At which shear strain between [1-100] and [11-20] does the minimum direct gap of Hg3AsSe4I (P6_3mc) reach 2.003 eV, within 0.005 eV? Calculations with HSE06@PBE in GPAW answer this. All structures used here had first been relaxed with PBE+D3(BJ). Calculations can be done at 0, +1.12, +2.25 and +3.38 % and at no other setting.

The first value, obtained at 0 %, is 2.029 eV. A value that is too high at the outermost setting leaves a single direction open. The search therefore continues with +2.25 % and obtains 1.968 eV.

A straight line through the two latest results crosses the target near +1.0 %. The closest available setting is +1.12 %, and it yields 2.000 eV. This agrees with 2.003 eV to within the tolerance, and the search is complete.